## The share of Al replaced by Sc that gives AlBN2 (P3m1) a chosen band gap

At what share of Al replaced by Sc does AlBN2 (P3m1) have a band gap of 5.4 eV, within 0.1 eV? HSEsol runs in VASP are used to find out. All crystals were relaxed with PBEsol first. At 0, 33.3, 66.7 and 100 % a run is possible, and at no other setting.

Starting at 66.7 % yields 3.5 eV. That is too low. One run cannot show which way to go, so a second one follows at 100 %. It gives 3.1 eV. That moved away from the target. On the other side, at 33.3 %, the value is 4.8 eV. From the last two runs, a linear estimate gives roughly 10 %. 0 % is the nearest setting on offer, and it yields 5.4 eV. That is within the tolerance of the target, so the search ends.